### Searching films with (100) faces for a target minimum direct gap

Among 12 films with (100) faces, the search looks for a minimum direct gap of 3.78 eV, within 0.08 eV. Each candidate receives its own calculation with PBEsol in Quantum ESPRESSO 7.5.

Earlier calculations provide the mean nearest-neighbour distance of every candidate. The table shows these values.

| candidate | crystal structure | film | mean nearest-neighbour distance (Å) |
|---|---|---|---|
| GeSnO4(100) | P-42_1m | 9.2 Å | 1.8972 |
| Cd5TeSe2S2(100) | I-4m2 | 4.3 Å | 2.5190 |
| TaNbO5(100) | Pmn2_1 | 9.6 Å | 1.8731 |
| BaPbO3(100) | I4/mcm | 6.0 Å | 2.1957 |
| TiO2(100) | Pbcn | 9.1 Å | 1.8368 |
| Li2GeO3(100) | Cmc2_1 | 9.6 Å | 1.7957 |
| CdAg2SiTe4(100) | I-42m | 15.7 Å | 2.6123 |
| HfTiO4(100) | C2/m | 15.1 Å | 1.9406 |
| Sr2ZrTiO6(100) | I4/m | 8.4 Å | 2.0402 |
| LaCuSeO(100) | P4/nmm | 6.0 Å | 2.3204 |
| YSc2InN4(100) | I-4m2 | 4.6 Å | 2.1656 |
| CsNa3O2(100) | C2/m | 13.4 Å | 2.3655 |

In earlier results for films with (100) faces, the minimum direct gap is mostly smaller when the mean nearest-neighbour distance is larger. The candidates are chosen with this in mind.

1. Starting with YSc2InN4(100), the search obtains 0.98 eV.
2. That is too low, so the next candidate has a smaller mean nearest-neighbour distance: Li2GeO3(100), with a mean nearest-neighbour distance of 1.7957 Å. It gives 3.80 eV.

This matches the target of 3.78 eV, and the search ends after two runs.